### Control of the change in volume per atom of Ca2AuN (Heusler) through the pressure

At what pressure does the change in volume per atom of Ca2AuN (Heusler) come to -11.7 %, within 0.4 %? Calculations with PBE in CP2K 2026.2 provide the answer. I could run the calculations only at the following settings: 2.5, 5, 7.5 and 10 GPa.

I began at 2.5 GPa, which gave -3.6 %. Since the first result, taken at the outermost setting, was too high, only one direction was left to explore. The next run used 7.5 GPa and returned -9.3 %. According to a linear estimate, the target lies at about 9.6 GPa. The run at 10 GPa, as close to this as the settings allow, gave -11.6 %. This is within the tolerance, so the search ended there after three runs.